### Finding the pressure that gives GeSn2C (P-4m2) a chosen lattice parameter a

For GeSn2C (P-4m2), the question is which pressure gives a lattice parameter a of 3.924 Å within 0.005 Å. It is answered with PBE calculations, run in VASP 6.6.1. For this question the available settings are 0, 2, 4 and 6 GPa. No other values can be computed.

Starting at 0 GPa, the calculation gives 3.964 Å.

It is known that pressure usually shortens the lattice parameters. As the value obtained so far is too high, the search moves to 2 GPa, and the result there is 3.927 Å.

This is within the tolerance of the target, so the search ends after two runs.